At what biaxial strain in the (001) plane does the strain normal to the plane of Mn5C2 (C2/c) reach -1.17 %, to within 0.20 %? We answer this with MACE-MPA-0 calculations in MACE. Calculations are available only at -3, -1.5, +1.5 and +3 %, so the answer has to be one of these settings.

At +3 %, the starting point, the result is -2.13 %. Because a crystal that is stretched in a plane usually gets thinner across it and the current value is too low, the search moves to +1.5 %. The result there is -1.11 %. This lies within the tolerance, so -1.17 % counts as reached after two runs in total.